The question addressed here is what pressure gives Sr2CaF6 (Immm) a minimum direct gap of 8.03 eV, to within 0.04 eV. Each step is a calculation with PBE+D4, carried out in CP2K 2026.2. Before these calculations, all geometries had been optimised using PBEsol. The available settings are limited to 0, 5, 10 and 15 GPa.

Run 1 is at 0 GPa and gives 7.18 eV. An undershoot at the very first run, which used the outermost setting, leaves a single direction open. Moving one step in that direction, to 10 GPa, gives 7.79 eV. On a straight-line estimate the target falls at about 13.9 GPa, so the next run is at the nearest setting, 15 GPa. It gives 8.03 eV. That lies close enough to 8.03 eV, and the search stops after three runs.